Screening crystals that contain yttrium for a target mean nearest-neighbour distance

The target is a mean nearest-neighbour distance of 2.0868 Å, within 0.0300 Å, among 13 crystals that contain yttrium. The mean nearest-neighbour distance is obtained for one candidate at a time from LAK calculations in VASP.

The known mean atomic masses of the candidates are listed in the table below.

```json
[
  {"candidate": "Y3Sc3FeP2", "structure": "Amm2", "mean atomic mass (u)": 57.7},
  {"candidate": "Y2AsPO8", "structure": "I-4m2", "mean atomic mass (u)": 34.3},
  {"candidate": "Y2O3", "structure": "P-3m1", "mean atomic mass (u)": 45.2},
  {"candidate": "YTaGe2O8", "structure": "I-4m2", "mean atomic mass (u)": 45.3},
  {"candidate": "Y2ScInN4", "structure": "I-4m2", "mean atomic mass (u)": 49.2},
  {"candidate": "LuYF6", "structure": "P2/m", "mean atomic mass (u)": 47.2},
  {"candidate": "YAl5N6", "structure": "C2/m", "mean atomic mass (u)": 25.7},
  {"candidate": "YAl2GaN4", "structure": "Cm", "mean atomic mass (u)": 33.6},
  {"candidate": "YSi2", "structure": "P6/mmm", "mean atomic mass (u)": 48.4},
  {"candidate": "YScGaN3", "structure": "P3m1", "mean atomic mass (u)": 40.9},
  {"candidate": "Y2Sc2InN5", "structure": "R-3m", "mean atomic mass (u)": 45.3},
  {"candidate": "LaYAl2O6", "structure": "Imm2", "mean atomic mass (u)": 37.8},
  {"candidate": "KYSO", "structure": "Pmm2", "mean atomic mass (u)": 44.0}
]
```

In earlier results for crystals that contain yttrium, the mean atomic mass and the mean nearest-neighbour distance mostly rise together: a higher mean atomic mass goes with a larger mean nearest-neighbour distance. This is used to select candidates.

The first crystal calculated is YScGaN3, with the result 2.2678 Å. As the value exceeds the target, the next candidate is chosen with a lower mean atomic mass. This is Y2AsPO8 (34.3 u), which yields 1.7375 Å. A straight line through the last two results puts the target at a mean atomic mass of about 38.6 u. Of the remaining candidates, LaYAl2O6 comes nearest (37.8 u), and it gives 1.9966 Å. After three runs, no crystal satisfying the criterion has been found. The results obtained and the rule that directed the search indicate a mean atomic mass in the range from 37.8 u to 40.9 u for the wanted crystal. No candidate that has not yet been tried lies in this range. The nearest value recorded is 1.9966 Å, for LaYAl2O6.